Using the unnamed code with HSE06, we calculate the Fermi velocity of 8 crystals that contain molybdenum, one at a time, until one reaches 5.29 ×10⁵ m/s within 0.10 ×10⁵ m/s.

We list the known mean atomic mass for each candidate here.

```
candidate	structure	mean atomic mass (u)
WMoN2	P-6m2	77.0
TaMo	CsCl type	138.4
NbMo	CsCl type	94.4
WMo	CsCl type	139.9
NbMoN2	P-6m2	54.2
VMoN2	P-6m2	43.7
W3Mo	Fm-3m	161.9
TaMoN2	P-6m2	76.2
```

We are guided by a trend from earlier results for crystals that contain molybdenum: a higher mean atomic mass mostly comes with a higher Fermi velocity.

1. Our first calculation, for NbMoN2, yields 5.56 ×10⁵ m/s.
2. The result is above the target. Next is VMoN2, with a lower mean atomic mass of 43.7 u, giving 5.26 ×10⁵ m/s.

This crystal fits the search, and no further candidates need to be checked.